## Search among crystals that contain caesium for a given bulk modulus

Which of 10 crystals that contain caesium has a bulk modulus of 13.6 GPa, within 0.8 GPa? The bulk modulus is calculated with PBEsol in VASP, one candidate at a time.

Each candidate's mean nearest-neighbour distance, as found in earlier calculations, appears in the table below.

```
candidate            mean nearest-neighbour distance (Å)
Cs3I2Br (I4/mmm)                                   3.694
Cs2NaYCl6 (Fm-3m)                                  2.848
Cs2S3 (Cmc2_1)                                     2.603
CsF (zinc blende)                                  2.817
CsRbO2 (Imm2)                                      2.176
CsSnI2Br (Imma)                                    3.223
CsRb3I4 (Pm-3m)                                    3.701
Cs2NaBr3 (P-3m1)                                   3.331
Cs2InAgBrCl5 (I4mm)                                2.788
CsKMg2F6 (Fm-3m)                                   2.215
```

Earlier results for crystals that contain caesium show that those with a larger mean nearest-neighbour distance mostly have a lower bulk modulus. This guides the choice among the candidates.

1. The search starts with CsKMg2F6, which gives 72.6 GPa.
2. To lower the result, a crystal with a larger mean nearest-neighbour distance is taken: CsRb3I4 (3.701 Å). Its result is 10.7 GPa.
3. The last two results, joined by a straight line, call for a mean nearest-neighbour distance near 3.631 Å. Among those left, Cs3I2Br (3.694 Å) is closest. It gives 10.6 GPa.
4. For Cs3I2Br, the result moved the wrong way. The mean nearest-neighbour distance is therefore not the only guide. Since the value lies below the target, Cs2NaBr3 is chosen next for its smaller mean nearest-neighbour distance of 3.331 Å. It yields 14.3 GPa.

This is the crystal that was looked for, and the search stops here.